At what strain along [110] under uniaxial stress is the mean nearest-neighbour distance of SrSe (rock salt) equal to 3.106 Å, within 0.001 Å? We settle this with r2SCAN+D3(BJ) calculations in GPAW. Only the settings -2.4, -1.6, -0.8 and 0 % can actually be computed here.

Starting at 0 %, we obtain 3.119 Å.

We are too high at the moment. Recall that stretching a crystal usually moves its atoms apart. Following that, we try −0.8 % next, which gives 3.113 Å.

The last two runs, joined by a straight line, point to roughly −1.73 %. We take −1.6 %, the nearest option, which gives 3.106 Å.

That is within the tolerance, so the search ends here after three runs.